Setting the mean nearest-neighbour distance of TaMoTe2Se2 (P3m1) by means of biaxial strain in the (0001) plane

At which biaxial strain in the (0001) plane does the mean nearest-neighbour distance of TaMoTe2Se2 (P3m1) come to 2.648 Å, within 0.001 Å? The search answers this with rev-vdW-DF2 calculations in VASP. Calculations are available only at 0, +0.8, +1.6 and +2.4 %.

A first calculation at 0 % yields 2.642 Å.

A result that is too low calls for a change of setting. The change is chosen because stretching a crystal usually moves its atoms apart. +1.6 % is taken next. It yields 2.653 Å.

A straight line through the last two runs reaches the target at about +0.87 %. The nearest available setting is +0.8 %. It gives 2.647 Å.

The result matches the target of 2.648 Å within the tolerance. No further run is needed.